Goal: a density of 5.650 g/cm³ (tolerance 0.005 g/cm³) for TiNiSi (Pnma), by adjusting the biaxial strain in the (001) plane. Method: CHGNet 0.3.0 in the chgnet package. The available settings are limited to -2, -1, 0, +1 and +2 %, and I have no runs at any other value.

I began with a run at 0 %, which gave 5.622 g/cm³. At this point the result is too low. I know that stretching a crystal usually lowers its density, so the next setting to try is -2 %. It gave 5.676 g/cm³. The linear estimate from the two latest runs is -1.0 %. Taking the nearest setting, -1 %, I obtained 5.650 g/cm³. The result lies within the tolerance of the target, so no further runs are needed.

The following table gives each run I performed, in the order in which it was done.

```
strain (%)	density (g/cm³)
0	5.622
-2	5.676
-1	5.650
```